Which of the crystals of 5 elements has the wanted band gap

Which of 15 crystals of 5 elements has a band gap of 3.29 eV, within 0.20 eV? The band gap is calculated for one candidate at a time with HSE06 in VASP 6.6.1. The structures were not relaxed with the method used here. They were relaxed with r2SCAN first. The mean atomic mass of each candidate is already known:

```
candidate,mean atomic mass (u)
SrZrVPbO6 (F-43m),53
KLaZrSnO6 (I-4),48
Mg2ZnCdSe2S2 (C2/m),56
In4Cu2AsPSe4 (C222),84
Sc4Cu2AsPSe4 (C222),61
Cu2HgPbSeS3 (Cc),89
Zr3Hf3SN6O2 (Cm),64
AlAgSiTe2Se2 (C2),82
La3Y3TaNbO14 (P1),54
Ga2InSbAsP (Pmn2_1),80
CuAg2C3S3N3 (Cm),38
ZnCd2Hg3Te3S3 (Cm),114
BeCu2SiSeS3 (Cm),42
Ga4B2SbAsP4 (C222),52
Mg2Zn2SiSnO8 (Imm2),32
```

Earlier results for crystals of 5 elements show that a higher mean atomic mass mostly goes with a smaller band gap. This guides the choice among the candidates.

First comes Mg2Zn2SiSnO8, with a band gap of 3.80 eV. The value is too high. So the next pick is CuAg2C3S3N3, whose mean atomic mass is higher, at 38 u. It gives 3.33 eV. This is the crystal sought. The search took two runs.